# Biaxial strain in the (110) plane as a route to a target strain normal to the plane in LiCdPO4 (I-4)

The question here is the biaxial strain in the (110) plane at which LiCdPO4 (I-4) attains a strain normal to the plane of -0.730 %, within 0.200 %, and it is answered by calculations with PBE in VASP. Runs could be performed at -1.6, -0.8, +0.8 and +1.6 % and at no other settings.

The search begins at -0.8 %, which gives 0.841 %. Here the value was too high, and a crystal that is stretched in a plane usually gets thinner across it. The next setting chosen on that basis was +0.8 %, giving -0.829 %. That result is within the tolerance, and no further runs were needed.